BP (R-3m): thickness of a film with (11-20) faces required for a given mean nearest-neighbour distance

Problem: at which thickness of a film with (11-20) faces does the mean nearest-neighbour distance of BP (R-3m) reach 1.7915 Å, within 0.0010 Å? Calculations with r2SCAN+D3(BJ)-ATM in the unnamed plane-wave code answer this. The set of settings for which results can be obtained is limited to 4.8, 6.4, 8.1 and 9.7 Å.

Starting at 8.1 Å gives 1.8120 Å. The value is too high, and the direction is not yet known. A second run at 9.7 Å gives 1.8192 Å. The last step went the wrong way, so the next run is at 6.4 Å, on the other side. It gives 1.7995 Å. The step was in the right direction but too small. At 4.8 Å, further along, the value is 1.7917 Å. The tolerance is met, so no further run is needed.